# Screening of crystals of space group P2 for a target minimum optical phonon frequency

A minimum optical phonon frequency of 50.60 cm⁻¹, within 3.00 cm⁻¹, is sought among 10 crystals of space group P2. For this purpose, the candidates are calculated individually with UPET at the PET-OMat-S level. The candidates are listed below together with their bulk modulus, taken from earlier calculations.

<table>
<tr><th>candidate</th><th>bulk modulus (GPa)</th></tr>
<tr><td>Zr2TiMoSi8</td><td>141</td></tr>
<tr><td>MgZnW2O8</td><td>136</td></tr>
<tr><td>TaNbWSi6</td><td>191</td></tr>
<tr><td>HfV2WO8</td><td>152</td></tr>
<tr><td>MgHgW2O8</td><td>116</td></tr>
<tr><td>ZrHf2MoO8</td><td>166</td></tr>
<tr><td>MgCdW2O8</td><td>124</td></tr>
<tr><td>Fe2WMoO8</td><td>130</td></tr>
<tr><td>NiAuSn6Bi2</td><td>48</td></tr>
<tr><td>Na6WPbO8</td><td>61</td></tr>
</table>

The choice of the next candidate was guided by earlier results for crystals of space group P2, according to which the minimum optical phonon frequency mostly rises with the bulk modulus.

1. For NiAuSn6Bi2, the first candidate, the minimum optical phonon frequency is calculated to be 36.83 cm⁻¹.
2. Since the value is too low, the search moves to a higher bulk modulus. For Na6WPbO8, with 61 GPa, 48.69 cm⁻¹ is obtained.

For Na6WPbO8, the calculated 48.69 cm⁻¹ meets the target of 50.60 cm⁻¹, so no further candidates are calculated.